### Locating, among single layers, a crystal of given electron affinity

Which of 13 single layers reaches an electron affinity of 5.30 eV, within 0.09 eV? To answer this, I computed the electron affinity of one candidate at a time with PBE in ABINIT 10.8.3. The structures used here had been relaxed with PBEsol in advance.

The band gap of every candidate is known from earlier calculations and is given in the following table.

```
candidate  band gap (eV)
AlBN2              3.307
KBiCl4             2.756
InTe               1.293
AlBSb2             0.669
ZnSnI4Br2          1.227
ZnSnI6             0.946
Bi2Te3             1.106
CdHgCl4            2.817
WMoS4              1.815
AlP                2.360
WTe2               1.226
ZrHfSe2S2          0.442
CaCdCl4            4.218
```

Earlier results for single layers show that those with a larger band gap mostly have a smaller electron affinity. I used this trend to guide the choice of candidates. I started the search with AlBSb2, whose electron affinity came out as 4.13 eV. With the result too low, I selected ZrHfSe2S2, which has a smaller band gap of 0.442 eV. It yielded 5.25 eV. This agrees with 5.30 eV within the tolerance, so no further candidates needed to be examined.